For InSe (R3m), the band gap is to be brought to 1.066 eV, within 0.009 eV, by varying the strain along [11-20] under uniaxial stress. Calculations with HSE06+D3(BJ)-ATM in the unnamed code supply the values. All structures had been relaxed with PBE+D3(BJ) before these calculations. No setting other than -0.8, 0, +0.8 and +1.6 % is available for a run.

The search begins at +0.8 %, which gives 0.950 eV. Since the value is too low and one run cannot indicate the direction, +1.6 % is tried next and gives 0.890 eV. A linear estimate from the last two results puts the target near −0.75 %. The closest setting available, −0.8 %, gives 1.062 eV. The search ends here, after three runs. The result is within the tolerance.